Here 10 films with (11-20) faces are screened for an electron affinity of 4.00 eV, within 0.03 eV. The electron affinity of each candidate is computed separately with LDA in GPAW. Before these calculations, all structures were relaxed with PBEsol.

Earlier calculations provide the band gap of the candidates. The following table summarises them.

| candidate | crystal structure | film | band gap (eV) |
|---|---|---|---|
| B2CS(11-20) | R3m | 8.7 Å | 0.6 |
| Al3AsP2(11-20) | P3m1 | 7.8 Å | 1.2 |
| Al2B3SbN6(11-20) | – | 9 Å, Sb at the surface | 3.0 |
| Zn2SeS(11-20) | R3m | 7.8 Å | 2.1 |
| GaIn2P3(11-20) | P3m1 | 8.1 Å | 1.2 |
| Mg2BrCl3(11-20) | P-6m2 | 8.6 Å | 2.7 |
| Zn3SeS2(11-20) | P3m1 | 5.8 Å | 2.1 |
| ScInS2(11-20) | – | 7 Å, S at the surface | 1.0 |
| AlGaInAs3(11-20) | P3m1 | 8.2 Å | 1.0 |
| Al2GaAs3(11-20) | P3m1 | 6.0 Å | 0.2 |

Earlier results for films with (11-20) faces point to a relation between band gap and electron affinity. A larger band gap mostly comes with a smaller electron affinity. The search is guided by this relation.

The first candidate, GaIn2P3(11-20), gives 4.25 eV.

Since the result lies above the target, a crystal with a larger band gap is taken next: Zn2SeS(11-20), at 2.1 eV, which gives 4.01 eV.

This crystal is therefore the one that was sought.